I wanted to find the strain along [110] under uniaxial stress at which Cs2SnPbCl6 (P4/m) has a volume per atom of 33.51 Å³ (tolerance 0.03 Å³), so I ran VASP with PBEsol at several settings. The settings available to me are -3, -2, -1 and 0 %, and nothing in between.

Starting at 0 %, I got a value of 33.74 Å³. The last result was too high, and since stretching a crystal usually gives it more volume, -2 % was the sensible next setting. That run gave 33.31 Å³. Following a straight line through the last two results, I expected the target near -1.1 %. So I tried -1 %, the nearest setting, and got 33.52 Å³. That falls within the tolerance, so I did not need further runs. It took three runs in all.